# Search for the biaxial strain in the (0001) plane at which MgSiAsP (R3m) reaches a given mean nearest-neighbour distance

Task: find the biaxial strain in the (0001) plane at which the mean nearest-neighbour distance of MgSiAsP (R3m) reaches 2.3424 Å, within 0.0030 Å. Each run calculates the mean nearest-neighbour distance with LAK in VASP. Only the settings -3, -1.5, 0, +1.5 and +3 % are available for runs.

Starting at 0 %, the result is 2.3550 Å. So far the value is too high. Given that stretching a crystal usually moves its atoms apart, −3 % is run next and produces 2.3312 Å. A straight line through the last two runs reaches the target at about −1.6 %. The nearest available setting, −1.5 %, gives 2.3427 Å. With this result inside the tolerance, the search for 2.3424 Å is complete.

For reference, the runs described above are listed below in the order they were carried out.

| strain (%) | mean nearest-neighbour distance (Å) |
|---|---|
| 0 | 2.3550 |
| −3 | 2.3312 |
| −1.5 | 2.3427 |